Among 8 crystals that contain gold, the one with a density of 12.055 g/cm³, within 0.200 g/cm³, was sought. The density was calculated for one candidate at a time at the r2SCAN level with the unnamed plane-wave code. The mean atomic mass of each candidate, which is already known, is listed in the following table.

| candidate | structure | mean atomic mass (u) |
|---|---|---|
| NiAuSn | I4/mmm | 124.79 |
| InAu2BS4 | I-4 | 80.98 |
| LaZnAuSb2 | P3m1 | 128.96 |
| Zn2Au | antifluorite | 109.24 |
| TaAu3 | P4/mmm | 192.96 |
| ZrAu | P4/nmm | 144.10 |
| ScAuC | P6_3mc | 84.65 |
| In2Au | P4/mmm | 142.20 |

Candidates were selected with the help of earlier results for crystals that contain gold, which show that a higher mean atomic mass mostly coincides with a higher density.

The first candidate was LaZnAuSb2, for which a density of 7.684 g/cm³ was obtained. The result lay below the target. Accordingly, a candidate with a higher mean atomic mass was selected, namely TaAu3 (192.96 u), which gave 18.368 g/cm³. According to a linear estimate, the target corresponded to a mean atomic mass of about 155.14 u. The next candidate was ZrAu (144.10 u), which gave 12.011 g/cm³. Agreement within the tolerance was thereby obtained, and the search among the crystals was ended after three runs.